This brief looks for the number of layers at which HfSeS (P-3m1) has an electron affinity of 5.035 eV, to within 0.007 eV. The calculations use PBE+D3(BJ) and are run with VASP. For reference, the available settings are 1, 2, 3 and 4 layers, and no others.

The search starts at 4 layers, with a result of 5.103 eV. A value above the target at the outermost setting leaves settings on one side only. The next, 2 layers, yields 5.036 eV. That is close enough to the target of 5.035 eV, and the search stops here.